Pressure as a handle on the density of In2SbP (P3m1)

At which pressure does the density of In2SbP (P3m1) come to 5.89 g/cm³, within 0.02 g/cm³? Calculations with LDA in GPAW answer this. Runs can only be set up at the following settings: 0, 1, 2, 3 and 4 GPa.

Starting at 0 GPa, the result is 5.54 g/cm³. So far the result is too low, and it is known that pressure raises the density. The search therefore continues with 1 GPa and obtains 5.63 g/cm³. The last two runs, joined by a straight line, point to about 3.9 GPa. At 4 GPa, the nearest setting available, the result is 5.89 g/cm³. With 5.89 g/cm³ at 4 GPa, the search is finished after three runs.